## Finding a wanted maximum zone-centre phonon frequency without LO shift among crystals that contain rubidium

The question is which of 11 crystals that contain rubidium has a maximum zone-centre phonon frequency without LO shift of 878.38 cm⁻¹, within 30.00 cm⁻¹. I calculated the maximum zone-centre phonon frequency without LO shift for one candidate at a time, with PBEsol in VASP 6.6.1. This table lists the known mean atomic mass of every candidate.

| candidate | mean atomic mass (u) |
|---|---|
| RbNaTa2O6 (Amm2) | 56.6 |
| RbICl2 (R-3m) | 70.8 |
| RbLiTa2O6 (P4/mmm) | 55.0 |
| Rb2PdC2 (P-3m1) | 60.3 |
| Rb3BrO (Pm-3m) | 70.5 |
| RbInSe2 (R-3m) | 89.6 |
| RbLiAu2 (P4/mmm) | 121.6 |
| RbLuS2 (R-3m) | 81.1 |
| Rb2LiBiCl6 (P4/mmm) | 60.0 |
| RbBr (CsCl type) | 82.7 |
| RbHf2GaO6 (P4/mmm) | 60.8 |

For crystals that contain rubidium, earlier results link the two properties in opposite directions. Those with a higher mean atomic mass mostly have a lower maximum zone-centre phonon frequency without LO shift. I picked candidates on that basis.

I started with Rb2LiBiCl6, which gives 255.71 cm⁻¹. That is too low. So the next candidate has a lower mean atomic mass: RbLiTa2O6, at 55.0 u. It gives 896.47 cm⁻¹. So this is the crystal that meets 878.38 cm⁻¹.